Which of 8 crystals that contain germanium has a band gap of 0.83 eV, within 0.20 eV? We calculated the band gap one candidate at a time with HSE06@PBE in GPAW. Each structure was first relaxed with PBE, and these calculations started from the result. We already had the mean atomic mass of each candidate, listed here.

| candidate | mean atomic mass (u) |
|---|---|
| Si3GeO8 (P-4m2) | 23.74 |
| GeSnS2 (Cm) | 63.86 |
| Si3Ge4Sn (I-42m) | 61.69 |
| Si3Ge4Sn (I2_12_12_1) | 61.69 |
| ZrSi2Ge3N8 (Pm) | 34.10 |
| CsGeCl3 (R3m) | 62.38 |
| Al2SiGeO7 (Cm) | 24.24 |
| Ge3Sn3N8 (P-6) | 49.01 |

Since crystals that contain germanium with a higher mean atomic mass have mostly shown a smaller band gap in earlier results, the candidates are chosen with this in mind.

The search began with Ge3Sn3N8, with a result of 1.72 eV. The result exceeds the target, so the next choice was Si3Ge4Sn (I-42m), with its higher mean atomic mass of 61.69 u. It gives 0.94 eV. The result falls within the tolerance, so this is the crystal the search was looking for.